The question addressed here is which of 15 crystals that contain titanium has a density of 14.31 g/cm³, within 0.30 g/cm³. The density is calculated for one candidate at a time with PBE in the unnamed plane-wave code. The table below gives the mean atomic mass, known in advance, for every candidate.

| candidate | mean atomic mass (u) |
|---|---|
| Ti2Pt3Ir3B2 (P4mm) | 127.93 |
| Sr2ZrTiO6 (P4/mmm) | 41.03 |
| Sr2TiSnO6 (I4/m) | 43.78 |
| Ti3W3SiGe2 (P-62m) | 96.50 |
| TiTaV2C4 (P2/c) | 47.34 |
| K2TiAs2 (Ibam) | 55.18 |
| HfTiAlCuO6 (R3) | 41.29 |
| Zr2HfTiSi4O16 (C2) | 32.38 |
| TiAl4 (C2/m) | 31.16 |
| TiV3O8 (Cmmm) | 27.39 |
| Ti4Al3Ga (Pmmm) | 42.77 |
| BaCaTiO4 (I4mm) | 41.32 |
| Ba2SrTi3O9 (P4mm) | 43.32 |
| TiVCr4C4 (C2/m) | 35.48 |
| TiAu (P-3m1) | 122.42 |

Prior results for crystals that contain titanium suggest that the density is mostly higher where the mean atomic mass is higher, and the search makes use of this relation.

For TiV3O8, the first candidate, the density is found to be 4.49 g/cm³. Because this value is below the target, the next calculation concerns Ti2Pt3Ir3B2, whose mean atomic mass is higher, at 127.93 u. It returns 14.47 g/cm³. Accordingly, this is the crystal sought, and no further candidates need to be examined.